Target: a maximum zone-centre phonon frequency without LO shift of 345.0 cm⁻¹ within 0.6 cm⁻¹ for La2PN (R-3m). Variable: biaxial strain in the (0001) plane. Calculations: PBE, the unnamed code. Restriction: the setting is limited to -1, -0.5, 0, +0.5 and +1 %.

Starting at +1 %: 340.4 cm⁻¹. The starting setting was at one end of the range, and it fell short. Hence only settings on the opposite side are left, and 0 % is tried next, giving 346.3 cm⁻¹. The target lies between the results at 0 % and +1 %, so +0.5 %, between them, is next. It gives 343.4 cm⁻¹. No setting meets the target. The neighbouring settings 0 % and +0.5 % give results on either side of 345.0 cm⁻¹, but neither lies within the tolerance. The closer is 0 %, with 346.3 cm⁻¹. Linear interpolation between the two results reaches the target at about +0.22 %.

Table of runs, in the order performed:

| strain (%) | max. phonon at Γ, no LO shift (cm⁻¹) |
|---|---|
| 1 | 340.4 |
| 0 | 346.3 |
| 0.5 | 343.4 |